The task is to locate the biaxial strain in the (10-10) plane for which the volume per atom of SiGe (P-6m2) equals 21.040 Å³, with a tolerance of 0.020 Å³. All runs use MS2 in GPAW. Calculations are available only at -1.5, -1, -0.5 and 0 %, so the question can be answered only for these settings.

At 0 %, the initial calculation yields 21.374 Å³.

As the result is too high and stretching a crystal usually gives it more volume, the search moves to -1 %. That run gives 21.050 Å³. The result is close enough to the target value of 21.040 Å³, so the search ends after two runs.